Screening point defects in crystals that contain hydrogen by defect formation energy

Which of 10 point defects in crystals that contain hydrogen has a defect formation energy of 3.235 eV, within 0.100 eV? The defect formation energy is calculated one candidate at a time with PBE in VASP.

The maximum shift of a host atom of each candidate is known from earlier calculations:

```
candidate  crystal structure                                                                                 defect  max. shift of a host atom (Å)
LiHO                       –                                                     O vacancy, sheet, cell of 23 atoms                          1.063
LiH2N                    I-4                                            Li vacancy (14-fold site), cell of 31 atoms                          0.538
CrInH2O4                  Pm                                                           In vacancy, cell of 31 atoms                          0.309
BaTiTe2H2               Pmm2  Te vacancy (10-fold site), +0.75% biaxial strain in the (100) plane, cell of 23 atoms                          0.706
ScNbH2                  Pmmm                                                           Nb vacancy, cell of 31 atoms                          0.205
MgZnH4O4                   –                                       O vacancy (2-fold site), sheet, cell of 19 atoms                          1.020
YHSe                   P-6m2                                                           Se vacancy, cell of 23 atoms                          0.105
LiScCoH5              P4/nmm                                                    Co-on-Li antisite, cell of 32 atoms                          0.458
CaH2O2                     –                                                     O vacancy, sheet, cell of 34 atoms                          1.055
BaSrH4                P4/mmm                                                    Sr-on-Ba antisite, cell of 24 atoms                          0.089
```

Earlier data on point defects in crystals that contain hydrogen show a trend. A larger maximum shift of a host atom mostly comes with a higher defect formation energy. First candidate: the Co-on-Li antisite in LiScCoH5. Result: 2.727 eV. The value is below the target, so we pick a larger maximum shift of a host atom. The Li vacancy in LiH2N has 0.538 Å and gives 3.249 eV. This crystal matches the target. No further candidates are needed.